Here the task is to find the strain along [100] under uniaxial stress that brings the mean nearest-neighbour distance of ZrV4N5 (Immm) to 2.0321 Å, with a tolerance of 0.0006 Å. The runs are done with MACE-MPA-0 in MACE. I can only run the calculation at -1.2, 0, +1.2 and +2.4 %, so I will restrict the search to these settings.

My first calculation is at +2.4 %. It gives 2.0406 Å. Since the value is too high and stretching a crystal usually moves its atoms apart, I shift to 0 %. The result there is 2.0320 Å. That meets the target 2.0321 Å within the tolerance, and I stop. An interpolation between the runs puts the exact value of 2.0321 Å at about +0.03 %.